Using the unnamed code with PBE, a series of runs for Si3Ge4Sn (Amm2) was made to locate the share of Si replaced by Pb that gives a maximum zone-centre vibration frequency of 360.22 cm⁻¹ to within 8.00 cm⁻¹. Runs are restricted to 0, 33.3, 66.7 and 100 %.

A value of 194.94 cm⁻¹ is obtained in the first run, at 100 %. At the outermost setting the value already fell short of the target, which leaves settings on one side only. Of these, 66.7 % is run next, with a result of 312.98 cm⁻¹. A further step in the same direction, to 33.3 %, gives 358.66 cm⁻¹. This lies within the tolerance, so the search ends here.